Among 9 crystals of space group P4mm that contain silver, we want the one that reaches a Fermi velocity of 1.063 ×10⁵ m/s, within 0.100 ×10⁵ m/s. We compute the Fermi velocity with PBEsol in VASP 6.6.1, one crystal after another.

Here is the volume per atom for each candidate, taken from earlier calculations.

| candidate | volume per atom (Å³) |
|---|---|
| PrScZnAg | 20.77 |
| CuAgIrRu | 13.92 |
| Al2CoAg | 14.05 |
| AlNiCuAg | 12.99 |
| FeNiAgPb | 15.75 |
| PrLuZnAg | 22.18 |
| Sc2CuAg | 18.31 |
| Nb2CuAg | 16.14 |
| TiCuAgW | 14.96 |

For crystals of space group P4mm that contain silver, earlier results tell us something useful: when the volume per atom is larger, the Fermi velocity is mostly lower. So we let the volume per atom steer the search. We begin with TiCuAgW and get 2.667 ×10⁵ m/s. Since we're above the target, we try Sc2CuAg, with its larger volume per atom of 18.31 Å³. It gives 1.682 ×10⁵ m/s. A straight line through the last two results aims at a volume per atom near 20.42 Å³. So we run PrScZnAg, whose volume per atom of 20.77 Å³ is the closest left, and get 1.043 ×10⁵ m/s. This crystal meets 1.063 ×10⁵ m/s, and we need to look no further.